This work finds, by PET-OMat-S+D3(BJ) calculations with UPET, the pressure for which the volume per atom of AgCl (rock salt) equals 20.661 Å³ to within 0.040 Å³. Within this study, simulations are restricted to 0, 0.5, 1, 1.5 and 2 GPa.

A first calculation at 0 GPa returns 20.843 Å³.
Because pressure lowers the volume per atom, a result that is too high points to 1 GPa as the next setting. This run gives 20.436 Å³.
The linear estimate from the last two runs is about 0.45 GPa. At 0.5 GPa, nearest to it, the result is 20.636 Å³.
Since this matches the target of 20.661 Å³ within the tolerance, no further runs are needed.

The table below collects every run reported here, ordered as carried out.

| pressure (GPa) | volume per atom (Å³) |
|---|---|
| 0 | 20.843 |
| 1 | 20.436 |
| 0.5 | 20.636 |